We want to know at which biaxial strain in the (0001) plane the strain normal to the plane of Co6Pd (P-3m1) reaches 0.66 %, within 0.10 %. We answer this with MEAM calculations in LAMMPS. Runs are available at -1.5, -0.75, +0.75 and +1.5 % and at no other settings.

At +0.75 %, the starting point, the calculation yields -0.58 %. The value obtained so far is too low. Since a crystal that is stretched in a plane usually gets thinner across it, the next run uses -1.5 %, which gives 1.17 %. A straight line through the last two runs reaches the target at about -0.84 %. The nearest available setting is -0.75 %, which gives 0.59 %. The result is close enough to the target of 0.66 %, and no further runs are needed.